Target for this search: a volume per atom of 21.449 Å³, within 0.300 Å³, among 8 crystals of space group R32 that contain fluorine. Candidates are calculated in turn with SevenNet-l3i5 in SevenNet. Known values of mean atomic mass for the candidates are collected below.

| candidate | mean atomic mass (u) |
|---|---|
| RbZn2BO3F2 | 34.78 |
| RbBe2BO3F2 | 22.26 |
| RbCd2BO3F2 | 45.23 |
| KMg2BO3F2 | 20.50 |
| KBe2BO3F2 | 17.10 |
| RbHg2BO3F2 | 64.83 |
| RbMg2BO3F2 | 25.65 |
| CsBe2BO3F2 | 27.53 |

The choice of candidates draws on earlier results for crystals of space group R32 that contain fluorine, in which those with a higher mean atomic mass mostly show a larger volume per atom.

1. A first calculation on KBe2BO3F2 yields 12.434 Å³.
2. Since the result is too low, RbHg2BO3F2 is chosen next for its higher mean atomic mass of 64.83 u, and it gives 21.392 Å³.

With this result the crystal that was looked for has been found.